This search looks for the shear strain between [001] and [100] at which SrTi2PbO6 (Pmm2) has a band gap of 1.980 eV, within 0.003 eV. Each run uses PBEsol in CP2K. The input structures had been relaxed with r2SCAN. Runs are available only at 0, +1.5, +3 and +4.5 %.

The first setting is 0 %. It gives 1.974 eV.

The starting setting was the most extreme one available. Its value fell short of the target. Settings on the far side do not exist, so the search moved the other way. With +1.5 %, the value is 1.990 eV. The result for 0 % lies on one side of 1.980 eV, and the result for +1.5 % lies on the other. No setting lies between 0 % and +1.5 %. Neither result is close enough. The nearer result belongs to 0 % and is 1.974 eV. A linear estimate for the target setting is about +0.6 %.